The task is to find the pressure at which the volume per atom of Si5C7 (Amm2) reaches 12.528 Å³, within 0.030 Å³. Calculations with rev-vdW-DF2 in VASP 6.6.1 answer it. Settings are fixed in advance. They are 0, 0.5, 1 and 1.5 GPa, and runs are possible at these only.

The opening run uses 0 GPa. It yields 12.913 Å³. The value so far is too high. It is known that pressure lowers the volume per atom. The next setting is therefore 1 GPa. It gives 12.512 Å³. This lies within the tolerance. The search took two runs.